**Which value of the share of O replaced by S gives YAuO2 (R-3m) the required lattice parameter a**

The task: find the share of O replaced by S at which YAuO2 (R-3m) has a lattice parameter a of 3.5461 Å, give or take 0.0300 Å. Each trial is a PBEsol calculation run in SIESTA 5.4.2. The available settings are limited to 0, 25, 50 and 100 %.

We start at 25 %. The result is 3.6357 Å.

That is too high. From one run we cannot tell which way to go, so we try 50 % next. It gives 3.7280 Å.

The last two runs define a straight line that meets the target at around 1 %. At 0 %, the closest setting, we get 3.5272 Å.

That is close enough to the target of 3.5461 Å, and we can stop.